### Which value of the strain along the line at right angles to a shortest lattice vector under uniaxial stress gives PtSnSe2S2 (single layer) the required minimum direct gap

We want the strain along the line at right angles to a shortest lattice vector under uniaxial stress that brings the minimum direct gap of PtSnSe2S2 (single layer) to 1.605 eV, with a tolerance of 0.005 eV. To find it, we run calculations with r2SCAN in GPAW at several settings. For this exercise, a calculation can be done at 0, +0.5, +1 and +2 %, but not in between or beyond these values.

Run one is at 0 % and yields 1.626 eV. We began at one end of the range and got a value above the target. The search can only continue in one direction now. Trying +1 % gives 1.579 eV.

Drawing a straight line through the last two points, we expect the target near +0.45 %. We run the closest setting, +0.5 %, and get 1.602 eV. We are within the tolerance now, and the search stops.